### Finding the biaxial strain in the (100) plane that gives RbAgO (I4/mmm) a chosen density

Here we search for the biaxial strain in the (100) plane that brings the density of RbAgO (I4/mmm) to 4.78 g/cm³, to within 0.01 g/cm³. Each trial is a calculation with r2SCAN in GPAW. Only -1.5, -1, -0.5 and 0 % are available as settings for the runs, and any answer must be chosen from among them.

Our first calculation, at 0 %, yields 4.75 g/cm³. Because the current value is too low, we need to push it the other way. Here a basic physical fact helps: stretching a crystal usually lowers its density. Following it, we choose -1 % and obtain 4.81 g/cm³.

A linear estimate from the last two runs points to roughly -0.50 %. The nearest setting we can use is -0.5 %, which gives 4.78 g/cm³. The result lies within the tolerance, which means the search is finished. Reaching 4.78 g/cm³ took three runs.

Before moving on, let us collect the runs we have just described in one table, keeping the order in which they were done.

| strain (%) | density (g/cm³) |
|---|---|
| 0 | 4.75 |
| -1 | 4.81 |
| -0.5 | 4.78 |